## A screen of crystals of space group R3m that contain phosphorus for a given estimated Vickers hardness

This record asks which of 12 crystals of space group R3m that contain phosphorus has an estimated Vickers hardness of 3.33 GPa, to within 0.10 GPa. The estimated Vickers hardness is calculated for one candidate at a time with PET-OMAD-S in UPET 0.3.1.

Values of mean nearest-neighbour distance from earlier calculations are listed for every candidate below.

<table>
<tr><th>candidate</th><th>mean nearest-neighbour distance (Å)</th></tr>
<tr><td>In4SbP3</td><td>2.574</td></tr>
<tr><td>Al3In2As2P3</td><td>2.412</td></tr>
<tr><td>Al2In3P4N</td><td>2.309</td></tr>
<tr><td>Ga3In2As2P3</td><td>2.424</td></tr>
<tr><td>Al2Ga5As4P3</td><td>2.395</td></tr>
<tr><td>Ga2In2Sb3P</td><td>2.585</td></tr>
<tr><td>AlB3As2P2</td><td>2.036</td></tr>
<tr><td>Al5In2P7</td><td>2.387</td></tr>
<tr><td>In3BAs2P2</td><td>2.356</td></tr>
<tr><td>Al5As2P3</td><td>2.389</td></tr>
<tr><td>Al4AsP3</td><td>2.377</td></tr>
<tr><td>In5SbAsP3</td><td>2.586</td></tr>
</table>

Among crystals of space group R3m that contain phosphorus, a larger mean nearest-neighbour distance has mostly gone with a lower estimated Vickers hardness in earlier results. The search used this as a guide. The search begins with In3BAs2P2, whose estimated Vickers hardness comes out at 4.20 GPa. With the result too high, the next choice is Ga3In2As2P3, which has a larger mean nearest-neighbour distance (2.424 Å). The calculation gives 5.07 GPa. The result for Ga3In2As2P3 moved away from the target, against the rule of thumb, so mean nearest-neighbour distance does not decide the matter on its own. The search continues. As the result exceeds the target, the next candidate has a larger mean nearest-neighbour distance. In4SbP3 (2.574 Å) yields 3.39 GPa. This crystal is therefore the one sought, and the search ends here.